The aim is to find, among 9 crystals of space group P4/mbm, a crystal whose maximum zone-centre phonon frequency without LO shift is 591.97 cm⁻¹ within 10.00 cm⁻¹. We calculate one candidate after another, using SevenNet-0 in SevenNet.

The table below gives the volume per atom for each candidate, as obtained in earlier calculations.

```
candidate  volume per atom (Å³)
MoTeO6                   13.453
Ti2MoGe2                 15.878
Ti2TaSi2                 15.374
OsRe2B2                  11.247
Ti2WSi2                  15.013
Ga2Ni2Sn                 15.002
CoRe2B2                  10.191
Mg2Ni2Sn                 16.567
SrRuO3                   12.562
```

Within crystals of space group P4/mbm, earlier results show the volumes per atom and maximum zone-centre phonon frequencies without LO shift mostly moving in opposite directions, with a larger volume per atom usually meaning a lower maximum zone-centre phonon frequency without LO shift. This is what guides our choice.

The first candidate is Ga2Ni2Sn, and its maximum zone-centre phonon frequency without LO shift comes out as 230.65 cm⁻¹. The value is too low. OsRe2B2 has a smaller volume per atom, namely 11.247 Å³, so it comes next, giving 578.73 cm⁻¹. That is too low, so next comes a crystal with a smaller volume per atom: CoRe2B2, whose volume per atom is 10.191 Å³. It gives 589.11 cm⁻¹. With this result inside the tolerance, the search has found its crystal after three runs.